The question is at which biaxial strain in the (0001) plane the band gap of Li8HfO6 (R-3) reaches 6.883 eV, within 0.020 eV. Calculations with HSE06@PBE in GPAW 26.7.0 answer it. These calculations start from structures relaxed with PBE. Values can be obtained at -1, 0, +1 and +2 %, but not in between.

The search starts at +1 %. This gives 7.050 eV.

The result is too high, but one run cannot show which way to move. A second run at +2 % gives 6.887 eV.

With this, the target is reached. Two runs were needed in total.